The task is to find the pressure at which the lattice parameter a of TiPdGe (half-Heusler) reaches 5.736 Å, within 0.010 Å. Calculations with LDA in SIESTA answer this. Calculations are available only at 0, 5, 10 and 20 GPa.

The starting point is 0 GPa. There the value is 5.846 Å.

A result that is too high calls for a change of setting. The change is chosen because pressure usually shortens the lattice parameters. 5 GPa is taken next. It yields 5.790 Å.

A straight line through the last two runs reaches the target at about 9.8 GPa. The nearest available setting is 10 GPa. It gives 5.740 Å.

The tolerance is met. The search took three runs in total.